## Density across crystals that contain aluminium: finding a crystal with a set value

The task is to find, among 11 crystals that contain aluminium, a crystal whose density is 5.2 g/cm³ within 0.1 g/cm³. Each candidate is computed in turn with PBEsol in the unnamed plane-wave code. The mean atomic mass of each candidate is already known and listed below.

```
candidate             mean atomic mass (u)
Mg2AlAgS4 (I-42m)                     39.0
AlB2AsP2 (P3m1)                       30.9
Al4Ni5Cu (P4/mmm)                     46.5
Al4GaSbAs4 (R3m)                      59.9
Al11InO17 (P6_3/mmc)                  23.6
Al3NiCuRu (Cmcm)                      50.7
Ta2Al9W (Fmmm)                        65.7
Sc2AlGa3 (R-3m)                       54.3
Al5Ni (I4/mcm)                        32.3
Ti6AlSnC2 (Fm-3m)                     45.7
TiAl10W (P312)                        41.8
```

To guide the choice, we use a trend from earlier results for crystals that contain aluminium: those with a higher mean atomic mass mostly have a higher density.

To start, we take Al5Ni, which gives 3.5 g/cm³. As the value falls short of the target, the next candidate should have a higher mean atomic mass. This is Al4Ni5Cu, at 46.5 u, which gives 6.7 g/cm³. A straight line through the last two results puts the target at a mean atomic mass of about 39.8 u. Of the remaining candidates, Mg2AlAgS4 (39.0 u) comes nearest and gives 3.0 g/cm³. From a linear estimate, the target corresponds to a mean atomic mass near 43.5 u. The closest remaining crystal is TiAl10W, at 41.8 u, and its result is 4.5 g/cm³. By a straight line through the two latest results, the target lies near a mean atomic mass of 43.1 u. Trying Ti6AlSnC2 (45.7 u) gives 5.2 g/cm³. This is the crystal we were looking for, so the search ends.